Among 11 crystals that contain tellurium, one with a minimum direct gap of 1.381 eV (tolerance 0.100 eV) is sought. Candidates are calculated one after the other with LDA in GPAW. These calculations start from structures that had previously been relaxed with PBEsol. To guide the choice, the table below gives the known mean atomic mass of every candidate.

| candidate | mean atomic mass (u) |
|---|---|
| PbPTe3 (P2_1/c) | 124.2 |
| Cd6TeSe3S2 (P31m) | 91.9 |
| Al6TeO12 (R-3) | 25.3 |
| Ge3SnTe4 (Pm) | 105.9 |
| Pb4Te2SeS (C2/m) | 149.4 |
| Zn3BeTe4 (P3m1) | 89.4 |
| Mg3Te2Se (P-3m1) | 67.8 |
| Pb5Te3Se2 (C2/m) | 157.7 |
| MgGaInTe4 (I-4) | 102.7 |
| Cd4Te3Se (P-4m2) | 113.9 |
| TeO2 (P4_12_12) | 53.2 |

Since earlier results for crystals that contain tellurium show that a higher mean atomic mass mostly goes with a smaller minimum direct gap, the mean atomic mass serves as a guide in this search. Starting with Cd4Te3Se, we obtain a minimum direct gap of 0.410 eV. To bring the value up, we go to a lower mean atomic mass. The candidate Mg3Te2Se, at 67.8 u, gives 1.370 eV. This crystal therefore meets the requirement, which completes the search.